Which of 8 crystals of space group P4/nmm has a Young's modulus of 75.04 GPa, within 2.00 GPa? This is found by calculations with r2SCAN in GPAW, one candidate at a time. The mean nearest-neighbour distance of each candidate is known from earlier calculations. The values are listed below.

| candidate | mean nearest-neighbour distance (Å) |
|---|---|
| NaTiAs | 2.74 |
| CsLiBr2 | 2.84 |
| KNaSe | 3.09 |
| CsLiCl2 | 2.69 |
| NaCuSe | 2.69 |
| KMnAs | 2.85 |
| NaCuS | 2.58 |
| CoSiGe | 2.35 |

It has been found for crystals of space group P4/nmm that, where the mean nearest-neighbour distance is larger, the Young's modulus is mostly lower. This guides the search.

For NaCuSe, taken first, a Young's modulus of 60.00 GPa is found. The result is too low. A smaller mean nearest-neighbour distance is therefore sought. NaCuS is chosen (2.58 Å), and it gives 73.98 GPa. The crystal sought has therefore been found.